**Finding the share of Ge replaced by Sn that gives GeC (single layer) a chosen ionisation energy**

The question: at which share of Ge replaced by Sn does the ionisation energy of GeC (single layer) reach 4.773 eV, within 0.010 eV? Calculations with PBE+D3(BJ) in CP2K answer it. Only the settings 0, 25, 50, 75 and 100 % are open to us.

The first run, at 75 %, gives 4.633 eV.

The value lies below the target. One point does not fix the direction. So we try 50 % next, which gives 4.700 eV.

Draw a straight line through the last two results. It meets the target near 23 %. We run the nearest setting, 25 %, and get 4.777 eV.

So 25 % is the answer: it gives 4.777 eV. The search used three runs.